Our task is to find the biaxial strain in the (001) plane at which Mn5Fe5Si2B4 (Cm) has a volume per atom of 9.61 Å³, within 0.02 Å³. We shall do this by running PET-OMat-S calculations in UPET 0.3.1. Each calculation has to use one of the settings listed here: -3, -2, -1 and 0 %.

At 0 %, the first run comes out at 9.88 Å³. At the moment the value is too high. It helps to recall that stretching a crystal usually gives it more volume. Following this, we choose -2 %, and the result is 9.61 Å³. This is within the tolerance, so the search ends here.